Which pressure gives BaSrZr2O6 (R3m) the wanted minimum direct gap

At which pressure does the minimum direct gap of BaSrZr2O6 (R3m) reach 4.045 eV, within 0.010 eV? We answer this with r2SCAN calculations in the unnamed plane-wave code. The available runs cover 0, 5, 10, 15 and 20 GPa and no other settings.

We start at 0 GPa and obtain 3.830 eV. Run one was made at the edge of the available settings. Its value was too low, which leaves settings on one side only. Setting 5 GPa comes next and gives 3.888 eV.

From the last two runs, a linear estimate gives 18.5 GPa. At 20 GPa, the closest available setting, the result is 4.052 eV. With this, the target is met and the search is complete.